Here the strain along [111] under uniaxial stress serves as the setting to be tuned. The goal is a volume per atom of 13.28 Å³ for Sc4Co7Ge6 (Im-3m), within 0.01 Å³, as calculated with LDA in the unnamed plane-wave code. Only the settings -0.8, 0, +0.8 and +1.6 % are accessible in the calculations.

The first run, at 0 %, gives 13.22 Å³.

The last result was too low. The correction follows from the fact that stretching a crystal usually gives it more volume. The next run was made at +0.8 %. This gave 13.28 Å³. The result meets the target of 13.28 Å³ within the tolerance. No further run is needed, and the search ends after two runs.